The question is at which biaxial strain in the (010) plane the in-plane stress of Zn4S3O (Cm) reaches -1.40 GPa, within 0.30 GPa. We answer it with PBEsol+D3 calculations in SIESTA 5.4.2. Keep in mind that the calculations are available at -2.4, -1.2, +1.2 and +2.4 % and at no other settings.

We start at +2.4 %. This gives 3.46 GPa.
The current value is too high, and more stretching needs more tensile stress. This points to -1.2 % as the next setting. The run gives -1.53 GPa.
Done after two runs: the setting -1.2 % gives -1.53 GPa, within tolerance.